## The density of TiWO5 (Pmm2) as a function of strain along [010] under uniaxial stress

The task is to find the strain along [010] under uniaxial stress at which TiWO5 (Pmm2) has a density of 5.499 g/cm³, to within 0.005 g/cm³. The calculations use PBE in VASP 6.6.1. The choice of settings is limited to -1.6, -0.8, 0, +0.8 and +1.6 %.

The search begins at -1.6 %, with a result of 5.519 g/cm³.
The value so far is too high. Since stretching a crystal usually lowers its density, the next run uses 0 %. It gives 5.473 g/cm³.
The last two runs define a line that meets the target near -0.90 %. Running at -0.8 %, the nearest setting, gives 5.498 g/cm³.
The result lies within the tolerance, and the target of 5.499 g/cm³ is met after three runs.